Among 10 crystals that contain selenium, the search looks for one with an elastic constant C44 of 12 GPa (within 1 GPa). Each candidate is calculated separately with SevenNet-l3i5 in SevenNet 0.13.0.

Earlier calculations give the volume per atom for every candidate, as shown in the following table.

```
candidate	volume per atom (Å³)
Sn2Te3Se (R-3m)	33.78
Zn4HgTe2Se3 (R3m)	27.27
Mg2SeS (P3m1)	24.98
Mg2Cu2SeS3 (P3m1)	21.13
Cd2HgSeS2 (P3m1)	27.74
Na3CaLaSe4 (P-43m)	32.85
Zn2SeS (P3m1)	21.98
Mn2Cd2Te3Se (P3m1)	25.42
HgSnPb4Se6 (P-3m1)	28.73
ZnCu2GeSe4 (I-4)	22.54
```

Among crystals that contain selenium, earlier results suggest that the elastic constant C44 mostly falls as the volume per atom rises. The search uses this to choose the next candidate.

The search starts with Zn2SeS, whose elastic constant C44 turns out to be 21 GPa. Too high, so the next choice is Zn4HgTe2Se3, whose volume per atom is larger (27.27 Å³). The result is 15 GPa. Drawing a straight line through the last two points gives a volume per atom of roughly 29.91 Å³ for the target, and the nearest remaining candidate, HgSnPb4Se6 (28.73 Å³), yields 4 GPa. By a linear estimate from the last two results, the target corresponds to a volume per atom near 27.67 Å³. The closest remaining candidate is Cd2HgSeS2 (27.74 Å³), which yields 13 GPa. It matches the target of 12 GPa, so the search ends here.